# Identification of a crystal with a specified longitudinal speed of sound among crystals of four elements

Which of 8 crystals of four elements has a longitudinal speed of sound of 4.19 km/s, within 0.09 km/s? Candidates were calculated one at a time using SevenNet-l3i5 in SevenNet.

The volume per atom of each candidate was already known from earlier calculations and is listed below.

| candidate | volume per atom (Å³) |
|---|---|
| ZrGe2S2O4 (P1) | 18.4 |
| MgZnAl4O8 (F-43m) | 9.8 |
| Ag2HgSnS4 (Ama2) | 25.6 |
| YGaCu2O4 (Imm2) | 13.5 |
| Rb2Cd8As3P3 (P2/m) | 27.5 |
| GaInCd2O5 (P6_3/mmc) | 14.1 |
| GaCuHg2S4 (Ama2) | 22.8 |
| Al2In2As3P (Amm2) | 25.7 |

For crystals of four elements, earlier results indicated that the longitudinal speed of sound was mostly lower where the volume per atom was larger. The search made use of this.

Ag2HgSnS4 was calculated first. Its longitudinal speed of sound came out at 3.53 km/s.

The value was below the target. GaCuHg2S4 followed, with a smaller volume per atom of 22.8 Å³, and yielded 3.79 km/s.

A straight line through the last two results put the target at a volume per atom of about 18.5 Å³. Of the remaining candidates, ZrGe2S2O4 came nearest (18.4 Å³) and gave 4.18 km/s.

This crystal fulfilled the target, 4.19 km/s, and the search ended after three runs.